Matching a set density of states near the Fermi level within a group of crystals of the WC type

Task: find which of 10 crystals of the WC type has a density of states near the Fermi level of 0.13 states/eV per atom within 0.03 states/eV per atom, calculating the density of states near the Fermi level with vdW-DF-cx in SIESTA 5.4.2 for one candidate at a time.

Candidates with their known mean atomic mass:

```
candidate	mean atomic mass (u)
LiIr	99.6
WN	98.9
NbN	53.5
NbAs	83.9
MoP	63.5
IrRu	146.6
RuMo	98.5
HfAl	102.7
NbS	62.5
InP	72.9
```

Guide: for crystals of the WC type, earlier results show a higher density of states near the Fermi level mostly where the mean atomic mass is higher.

The first run, for NbAs, gives 0.20 states/eV per atom.

To come down, the search turns to a lower mean atomic mass: InP (mean atomic mass 72.9 u) yields 0.50 states/eV per atom.

The result for InP moved away from the target, against the rule of thumb, so mean atomic mass is not all that counts. The search continues. To come down, the search turns to a lower mean atomic mass: NbN (mean atomic mass 53.5 u) yields 0.12 states/eV per atom.

This is the crystal sought. The search took three runs.